### HfSnPb2O6 (P4/m): biaxial strain in the (001) plane for a specified mean nearest-neighbour distance

Goal: a mean nearest-neighbour distance of 2.1677 Å for HfSnPb2O6 (P4/m), within 0.0010 Å, set by biaxial strain in the (001) plane. All runs are PBEsol calculations in GPAW. The available settings are limited to -2.25, -1.5, -0.75 and 0 %. No other values can be run.

The first run, at −2.25 %, gives 2.1558 Å. Stretching a crystal usually moves its atoms apart. As the value is too low, −1.5 % is the next setting to try. It gives 2.1618 Å.

A straight-line estimate gives about −0.76 %. The nearest setting, −0.75 %, yields 2.1683 Å. That meets the target within the tolerance. The search stops here after three runs.